To find which of 14 crystals that contain aluminium has a bulk modulus within 6.0 GPa of 197.9 GPa, I calculated the candidates in turn with PBEsol, using GPAW 26.7.0.

From earlier calculations, the volume per atom of each candidate is already known:

| candidate | structure | volume per atom (Å³) |
|---|---|---|
| TiAlWMo | P4mm | 15.461 |
| Al2In2SbP3 | Amm2 | 24.757 |
| MnCr3AlGa | P4mm | 11.986 |
| Al2InSbAs2 | Imm2 | 26.352 |
| YAlO3 | Imma | 10.120 |
| Al2BAs3 | P3m1 | 19.842 |
| Al4GaAs5 | I-4 | 22.979 |
| ScAlAs2 | P4/mmm | 19.286 |
| TiAlMo2C2 | P6_3/mmc | 11.894 |
| AlInO3 | R3c | 10.252 |
| Al3InN4 | P-43m | 11.624 |
| Ca2NbAlO6 | Fm-3m | 11.236 |
| AlAuTe2 | I-42d | 29.484 |
| AlCdAgHgTe4 | I-4 | 31.932 |

For crystals that contain aluminium, previous results suggest that a larger volume per atom tends to mean a lower bulk modulus, and I picked candidates accordingly.

I began with Al2BAs3 and found a bulk modulus of 82.3 GPa. As the last result was too low, the search moved to a smaller volume per atom and took YAlO3 (10.120 Å³), giving 200.5 GPa. That makes this the crystal I was after, matching 197.9 GPa closely enough.